Worked exercise: using r2SCAN+D3(BJ) in VASP 6.6.1, determine the pressure for which the volume per atom of AlB6N7 (Fmm2) equals 8.942 Å³ to within 0.040 Å³. It should be borne in mind that the computations are limited to 0, 1, 2 and 4 GPa.

A first calculation at 0 GPa yields 9.372 Å³. As the current value is too high and pressure lowers the volume per atom, the search moves to 2 GPa. This gives 8.954 Å³. The run at 2 GPa, giving 8.954 Å³, satisfies the condition, and the search ends after two runs.